A search among crystals of four elements for a prescribed density

Among 10 crystals of four elements, we seek one with a density of 4.53 g/cm³ to within 0.06 g/cm³, calculating the density with GFN1-xTB in tblite 0.8.0 for one candidate at a time. The mean atomic mass, already known for every candidate, is listed below.

```
candidate,structure,mean atomic mass (u)
Al6As3P2N,P31m,38.6
AlIn3AsP3,P3m1,67.4
Al2InAuP4,Pmm2,61.2
In6SbAs3P2,P3m1,91.4
AlGaAsP,C2,50.7
TiW2MoS8,P3m1,64.0
Al2Ga3InAs6,P31m,69.0
NbSi5Ge3C3,P3m1,40.6
AlGa3As3N,Cm,59.4
AlGaIn2P4,P-42m,56.3
```

Earlier results for crystals of four elements indicate that those with a higher mean atomic mass mostly also have a higher density, and this trend guides the choice of candidates.

The search starts with Al6As3P2N, yielding 3.26 g/cm³.

Since the result lies below the target, the next candidate should have a higher mean atomic mass. The choice is Al2InAuP4 (61.2 u), giving 4.50 g/cm³.

The target is reproduced within the tolerance, and this crystal is accordingly selected.